The question here is at which pressure the minimum direct gap of GaInCu2O4 (P-3m1) reaches 1.120 eV, within 0.010 eV, and we answer it with PBE calculations in SIESTA 5.4.2. The geometries were taken from an earlier relaxation with PBEsol. The settings open to us are 0, 3, 6, 9 and 12 GPa, and no runs are possible in between.

At 3 GPa, the first calculation yields 1.093 eV.

Since the value is too low and one point alone gives no direction, we try 9 GPa next, which yields 1.228 eV.

Since the results at 3 GPa and 9 GPa bracket the target, we try 6 GPa, which lies between them, and get 1.165 eV.

No available setting gives a result within the tolerance. The target, 1.120 eV, falls between what 3 GPa and 6 GPa produce, and these two are neighbours in the range. Of them, 3 GPa comes closest at 1.093 eV. Interpolating linearly between the two results puts the target at roughly 4.1 GPa.